The goal is to find the biaxial strain in the (0001) plane at which the minimum direct gap of W2MoS6 (P3m1) comes to 1.52 eV, give or take 0.04 eV. The tool for this is r2SCAN+D3(BJ), run in the unnamed code. Runs were possible at a fixed set of values, namely -3, -1.5, 0, +1.5 and +3 %.

The search begins at 0 %, which gives 1.60 eV. The result lies above the target. A second run, at -3 %, is needed to find the direction. It yields 2.00 eV. The change went the wrong way. The next run reverses course to +3 %. It returns 1.27 eV. Drawing a straight line through the last two results points to about +0.9 %. The closest setting we can use is +1.5 %. It gives 1.42 eV. The search ends without a match. Settings 0 % and +1.5 % are neighbours, and the target of 1.52 eV lies between their results. Neither result is within the tolerance, though. The closer of the two is 0 %, at 1.60 eV. A straight line between them would reach the target at about +0.7 %.